Calculations with r2SCAN in VASP 6.6.1 were used to find the biaxial strain in the (001) plane at which Si11C (Pm) has a strain normal to the plane of -0.337 %, within 0.040 %. The answer has to be looked for among -1, -0.5, +0.5 and +1 %, since runs are possible at these settings only.

The first run, at -1 %, gave 0.404 %. It is known that a crystal that is stretched in a plane usually gets thinner across it. With the current value too high, the search was therefore moved to -0.5 %, where 0.204 % was found.

A straight line through the last two results gives about +0.85 % for the target. The nearest available setting is +1 %, which gave -0.362 %. The tolerance is met by this value, so the search was concluded.